Searching crystals of space group I-42d for a chosen density

Which of 15 crystals of space group I-42d has a density of 3.1 g/cm³, within 0.1 g/cm³? We calculate the density with PET-OMAD-S+D3(BJ) in UPET, one candidate at a time.

We already have the mean atomic mass for all candidates, as listed below.

| candidate | mean atomic mass (u) |
|---|---|
| SiS2 | 30.74 |
| MgCdSe2 | 73.66 |
| AgGaS2 | 60.43 |
| MgCdS2 | 50.21 |
| GaInP2 | 61.62 |
| AlCuTe2 | 86.43 |
| ZnGeP2 | 49.99 |
| CdSiP2 | 50.61 |
| BeSnAs2 | 69.39 |
| ZnSnAs2 | 83.48 |
| MgGeN2 | 31.24 |
| ZnSiP2 | 38.85 |
| MgCdTe2 | 97.98 |
| MgGeP2 | 39.72 |
| ZnSnP2 | 61.51 |

The choice of candidate is guided by earlier results for crystals of space group I-42d, in which a higher mean atomic mass mostly came with a higher density.

We begin with AlCuTe2. Its density comes out as 5.5 g/cm³. Since the result is above the target, we look for a lower mean atomic mass. SiS2, at 30.74 u, gives 2.5 g/cm³. Drawing a straight line through the previous two points, the target should be near a mean atomic mass of 41.88 u. The nearest remaining candidate is MgGeP2, at 39.72 u, which gives 3.1 g/cm³. The search ends here, as this crystal matches what we were looking for.